Among 8 point defects in crystals that contain hafnium, we look for a defect formation energy of 2.955 eV within 0.200 eV, calculating one candidate after another with PBEsol in the unnamed code.

Below is the maximum shift of a host atom of each candidate, as obtained in earlier calculations.

| candidate | crystal structure | defect | max. shift of a host atom (Å) |
|---|---|---|---|
| Hf3TiN4 | C2/m | Hf vacancy (site 3 of 4), cell of 47 atoms | 0.13 |
| Li2HfF6 | P-31m | F vacancy, cell of 26 atoms | 0.08 |
| ZrHfV4 | F-43m | Hf vacancy, cell of 23 atoms | 0.20 |
| Hf2Ti2C3N | R-3m | Hf vacancy, cell of 31 atoms | 0.07 |
| ZrHf3O8 | Amm2 | O vacancy (site 5 of 6), cell of 23 atoms | 0.08 |
| ZrHfN2 | P-6m2 | Hf vacancy, cell of 47 atoms | 0.09 |
| HfN | NiAs type | Hf vacancy, cell of 35 atoms | 0.10 |
| HfMo2 | cubic Laves | Mo vacancy, cell of 23 atoms | 0.13 |

For point defects in crystals that contain hafnium, earlier results link a larger maximum shift of a host atom to a lower defect formation energy in most cases. Candidates are picked with this in mind.

The first candidate is the F vacancy in Li2HfF6, and its defect formation energy comes out as 6.755 eV.

To bring the value down, the next candidate has a larger maximum shift of a host atom. This is the Hf vacancy in Hf3TiN4 at 0.13 Å, giving 2.952 eV.

The result is close enough to 2.955 eV, and this crystal completes the search.